# Target minimum direct gap for AlP (zinc blende) through adjustment of the biaxial strain in the (110) plane

Using PBE in FLEUR, we look for the biaxial strain in the (110) plane at which the minimum direct gap of AlP (zinc blende) equals 2.745 eV to within 0.020 eV. The choice is limited to -0.8, 0, +0.8 and +1.6 %. Runs at other settings are not possible.

The first run, at 0 %, gives 3.091 eV. Since the result is too high and the direction is not yet known, a second run follows at +1.6 %, giving 2.752 eV. This is within the tolerance, so the search ends here.